The question here is which of 12 crystals of space group P-6m2 that contain fluorine reaches a Young's modulus of 87.1 GPa, give or take 5.0 GPa. We calculated the Young's modulus one candidate at a time, using PET-MAD-S 1.6 in UPET 0.3.1.

Here are the mean nearest-neighbour distances of all the candidates, as found in earlier calculations.

```
candidate   mean nearest-neighbour distance (Å)
Mg2MoAs2F                                  2.23
ScZn2Se3F                                  2.51
HfAlN2F                                    1.92
Ba2Hf2P3F3                                 2.55
ScZn2S3F                                   2.41
La2BrNF2                                   2.54
HfGaN2F                                    1.96
ZnCdPF                                     2.36
LaMg2Te3F                                  2.83
Mg2MoP2F                                   2.18
Mg2MoN2F                                   1.98
ScZn2Te3F                                  2.68
```

Earlier results for crystals of space group P-6m2 that contain fluorine show that those with a larger mean nearest-neighbour distance mostly have a lower Young's modulus. We used this to guide which candidate to try.

The first candidate is La2BrNF2, and its Young's modulus comes out as 63.8 GPa. The result is too low. ScZn2S3F, with a mean nearest-neighbour distance of 2.41 Å, is a candidate with a smaller mean nearest-neighbour distance, and it gives 37.9 GPa. With ScZn2S3F the value moved the wrong way, even though the rule of thumb said otherwise. The mean nearest-neighbour distance alone does not settle it, so we went on. To raise the result, Mg2MoP2F is tried, with a smaller mean nearest-neighbour distance of 2.18 Å. It gives 84.9 GPa. This crystal fits the target of 87.1 GPa, and the search ends after three runs.